Crystals of space group I4/mmm that contain oxygen with a specified band gap

This section searches 12 crystals of space group I4/mmm that contain oxygen for a band gap of 0.37 eV within 0.09 eV, calculating one candidate after another with PBEsol in the unnamed plane-wave code. The formation energy of each candidate is known from earlier calculations and is listed below.

```
candidate      formation energy (eV/atom)
Ba3Y2O6                            −3.051
Na2La2Ti3O10                       −3.093
Ba8Bi4H2O                          −1.165
Ba3Bi2O6                           −2.067
Tl2Pb3O5F2                         −1.056
Zn3Sn2As2O2                        −0.513
Cd2SiO4                            −1.657
CsO2                               −0.851
Eu4As2O                            −1.715
Ba4ZrHfPb2O12                      −2.578
Nb5SbO6                            −1.814
SrCa5Nb2O8                         −2.483
```

For crystals of space group I4/mmm that contain oxygen, earlier results indicate that the band gap is mostly smaller where the formation energy is higher. The search uses this as a guide.

1. Nb5SbO6 is calculated first. Its band gap is 0.00 eV.
2. The value is below the target, which calls for a lower formation energy. Ba3Bi2O6, at −2.067 eV/atom, gives 0.33 eV.

The tolerance is met, and this crystal is the one looked for. The search took two runs.